For Pd (fcc), the aim is a mean nearest-neighbour distance of 2.770 Å, within 0.001 Å, and the quantity to be varied is the thickness of a film with (001) faces. The calculations were carried out at the PBE level in VASP. Calculations are, however, available only at 5.8, 7.8, 9.7 and 11.6 Å, so the answer must be drawn from these settings alone.

Starting at 5.8 Å, one obtains 2.762 Å. At the extreme setting tried first, the value came out too low. This leaves only the settings on one side of it, and of these 9.7 Å is the next to be tried, yielding 2.769 Å. As this is within the tolerance of the target, the search is complete, having required two runs in all.